Calculations with LDA in PySCF are used to find at which number of layers the band gap of MoTeSe (P6_3mc) comes to 1.358 eV, within 0.070 eV. All structures had first been relaxed with rev-vdW-DF2. Runs could be performed at 1, 2, 3 and 4 layers and at no other settings.

To begin with, a run at 3 layers gives 0.190 eV.

Too low as it stands, the result leaves the direction open, so the next run is placed at 1 layer. It gives 1.346 eV. That result is within the tolerance, and no further runs were needed.